### Searching crystals that contain magnesium for a chosen formation energy

The task: find, among 10 crystals that contain magnesium, a crystal whose formation energy equals -0.41 eV/atom to within 0.04 eV/atom. PBEsol calculations in VASP 6.6.1 handle one candidate at a time. Earlier calculations give the volume per atom of each candidate, as the following table lists.

\begin{tabular}{lr}
\hline
candidate & volume per atom (Å³) \\
\hline
MgSnAs2 (R3m) & 27.6 \\
Ca2MgHgPd (Imm2) & 24.3 \\
Mg3CdO4 (C2/m) & 10.3 \\
MgHgTe2 (P4/mmm) & 26.7 \\
LiMgAs (half-Heusler) & 19.4 \\
Mg3ZnSe2S2 (Fmm2) & 23.4 \\
Mg3HgTe4 (P-43m) & 33.7 \\
Mg3SbAsP4 (P-43m) & 23.8 \\
NaMg2AlSe4 (I-42m) & 26.2 \\
KMgSb (P6\_3mc) & 38.8 \\
\hline
\end{tabular}

Among crystals that contain magnesium, a larger volume per atom mostly goes with a higher formation energy, according to earlier results. This guides our choice of candidates.

First we compute Mg3HgTe4 and find a formation energy of -0.64 eV/atom. Too low, so we turn to a larger volume per atom and pick KMgSb (38.8 Å³). The result is -0.38 eV/atom. That matches the target -0.41 eV/atom within the tolerance, and the search stops at this crystal after two runs.